## Search over biaxial strain in the (001) plane for a wanted mean nearest-neighbour distance of HfSi3O8 (P2)

Runs with PBE in VASP were made to find the biaxial strain in the (001) plane at which HfSi3O8 (P2) had a mean nearest-neighbour distance of 1.7902 Å, within 0.0010 Å. Only the settings -1.5, -0.75, 0, +0.75 and +1.5 % were available for the runs.

Starting at 0 %, the calculated value was 1.7928 Å. Because stretching a crystal usually moves its atoms apart, a result that was too high indicated which side to search next. The workflow ran −0.75 % and obtained 1.7874 Å. The workflow stopped without success. Neither −0.75 % nor 0 %, adjacent among the available settings, gave a result within the tolerance, although the target of 1.7902 Å lay between them. 0 % was the closer, giving 1.7928 Å. A linear estimate put the matching setting at about −0.36 %.